### Adjusting thickness of a film with (010) faces to reach a set surface energy in ZrTiN (Cmmm)

The question was which thickness of a film with (010) faces gave ZrTiN (Cmmm) a surface energy of 2.398 J/m², within 0.006 J/m². It was answered with calculations using PBE in VASP. Only the settings 3.8, 7.7, 11.5 and 15.4 Å were available for the runs.

The search began at 11.5 Å, which gave 2.414 J/m². The value was above the target. Since one run gave no direction, a second run followed at 15.4 Å, giving 2.421 J/m². Since the last change went in the wrong direction, the next run was placed at 7.7 Å instead. It gave 2.394 J/m². The result lay close enough to the target of 2.398 J/m², so the search stopped here.